The task was to determine the strain along [11-20] under uniaxial stress that brings the uniaxial stress of SiGe (P-6m2) to −1.191 GPa within 0.200 GPa. I used Tersoff in LAMMPS for this. The calculations can only be carried out at -1.6, -0.8, +0.8 and +1.6 %, so the answer is limited to these settings.

The calculation at +0.8 %, the first of the series, gave 1.143 GPa. It is known that more stretching needs more tensile stress. As the value was too high, the next run used −1.6 %, and the result was −2.259 GPa. A linear estimate from the last two runs places the target at about −0.85 %. I ran the nearest available setting, −0.8 %, and obtained −1.134 GPa. With this result the target is met within the tolerance, after three runs.

The runs described above are listed below in the order in which they were made.

| strain (%) | uniaxial stress (GPa) |
|---|---|
| 0.8 | 1.143 |
| −1.6 | −2.259 |
| −0.8 | −1.134 |